In this section, the biaxial strain in the (001) plane was sought at which the band gap of LiMnO2 (P-1) reached 1.300 eV to within 0.020 eV. The runs were made with PBE in Quantum ESPRESSO. No settings other than -4.5, -3, -1.5 and 0 % could be used for the runs.

The value obtained in the first run, at −4.5 %, was 0.931 eV. A value that was too low came from the first run, which had used the outermost setting. This left settings on a single side, and the run with −3 % that came next gave 1.058 eV.

A straight line through the last two runs reached the target at about −0.1 %. The nearest available setting was 0 %, which gave 1.287 eV. With this value inside the tolerance, the search was complete after three runs.

The runs described above are listed in the table below in the order in which they were carried out.

| strain (%) | band gap (eV) |
|---|---|
| −4.5 | 0.931 |
| −3 | 1.058 |
| 0 | 1.287 |